The aim here is to find the strain along [100] under uniaxial stress that gives Ba2YCu3O7 (Pmmm) a mean nearest-neighbour distance of 2.0794 Å within 0.0005 Å. All calculations were done with PET-MAD-S 1.6 in UPET 0.3.1. Only -1, 0, +1 and +2 % can be used as settings.

I started at 0 %, which gives 2.0722 Å. The value so far is too low. Since stretching a crystal usually moves its atoms apart, I moved to +1 %, which gave 2.0786 Å.

Since the last step did not go far enough, I moved on to +2 % and obtained 2.0809 Å. No available setting meets the tolerance. The target of 2.0794 Å lies between the results for +1 % and +2 %, which are neighbouring settings, but neither is close enough. The closer of the two is +1 %, with 2.0786 Å. A straight line between the two results reaches the target at about +1.3 %.